Target minimum direct gap for Ca2PI (R-3m): scan of biaxial strain in the (11-20) plane

Calculations with HSE06@PBE in GPAW determine the biaxial strain in the (11-20) plane that brings the minimum direct gap of Ca2PI (R-3m) to 2.662 eV within 0.009 eV. Prior structure relaxation: PBEsol. Only the settings -2.4, -1.6, -0.8 and 0 % are available for runs.

The first run, at 0 %, gives 2.775 eV. -1.6 % is tried next, as the first run, made at the outermost setting, came out too high and left settings on one side only. Result: 2.663 eV. With 2.663 eV at -1.6 %, the target of 2.662 eV is met after two runs.